Finding the pressure that gives AlCuI3Br (Cm) a chosen effective electron mass

Here the pressure serves as the setting to be tuned. The goal is an effective electron mass of 0.539 mₑ for AlCuI3Br (Cm), within 0.006 mₑ, as calculated with PBE+D3(BJ) in GPAW. The available runs cover the settings 0, 0.5, 1 and 1.5 GPa. No other setting can be run.

The search begins at 0 GPa, which gives 0.654 mₑ.

The first run was made at an extreme setting. Its result was too high. This left only the settings on one side as candidates. The next choice was 0.5 GPa, which gave 0.605 mₑ.

Following a straight line through the two latest results, the target should lie near 1.17 GPa. The run is made at 1 GPa and yields 0.567 mₑ.

Drawing a straight line through the last two points places the target near 1.37 GPa. At 1.5 GPa, the nearest setting, the result is 0.536 mₑ.

The target was 0.539 mₑ, and this result lies within the tolerance. The search therefore ends.